Which of 10 crystals that contain indium has a bulk modulus of 59 GPa, within 3 GPa? The candidates were calculated one at a time with PET-OMat-S in UPET to answer this. The table below lists the volume per atom of each candidate, as known from earlier calculations.

| candidate | structure | volume per atom (Å³) |
|---|---|---|
| Ga6In6Sb2AsP9 | Pm | 25.2 |
| CrInCuRu | P4mm | 15.4 |
| AlInCo2Cu2 | P-6m2 | 13.5 |
| InNiCu2 | P4/mmm | 13.8 |
| InCu2Ag | P-3m1 | 16.6 |
| Ga4In2As3P3 | P1 | 24.1 |
| In3AsP2 | Pm | 27.5 |
| Al3InCu2Au2Te8 | C2 | 30.2 |
| In4CuPd | I422 | 20.6 |
| Sc2InN3 | Immm | 12.0 |

Among crystals that contain indium, a larger volume per atom has mostly gone along with a lower bulk modulus in earlier results, which served as a guide in this search.

The first candidate is InNiCu2, whose bulk modulus comes out as 130 GPa.

The value is too high, which points to a crystal with a larger volume per atom, and Ga4In2As3P3, whose volume per atom is 24.1 Å³, yields 61 GPa.

This is the crystal that was sought, and the search ends here.